Among 10 crystals of four elements, the search looks for a formation energy of -3.3370 eV/atom, within 0.1000 eV/atom. Each candidate receives its own calculation with LDA in VASP 6.6.1. The following table gives the mean nearest-neighbour distance of each candidate from earlier calculations.

```
candidate     structure  mean nearest-neighbour distance (Å)
Zn2Cd2SeS3         Pmm2                               2.3960
Zr2HfTiSi4         Pmm2                               2.6463
AlGa2InS6            R3                               2.3822
Ti2Ru2AsP           P-6                               2.4317
Hf3Ru3BiAs2          P3                               2.5912
CaMgSi2O6          C2/c                               1.7248
MgZn2CdO4         P-4m2                               1.9810
Ba2ZrTiO6          P4mm                               2.1575
La2ZnAlAg4         R-3m                               2.7868
Ga2In3Sb3As2       Imm2                               2.6188
```

For crystals of four elements, earlier results link a larger mean nearest-neighbour distance to a higher formation energy in most cases. The choice of the next candidate follows this trend. A calculation for La2ZnAlAg4, the first candidate, gives a formation energy of -0.2116 eV/atom. That is too high, so the next candidate has a smaller mean nearest-neighbour distance: MgZn2CdO4, with a mean nearest-neighbour distance of 1.9810 Å. It gives -1.8899 eV/atom. Since the value lies above the target, the search picks CaMgSi2O6, whose mean nearest-neighbour distance of 1.7248 Å is smaller. It gives -3.3373 eV/atom. This matches the target of -3.3370 eV/atom, and the search ends after three runs.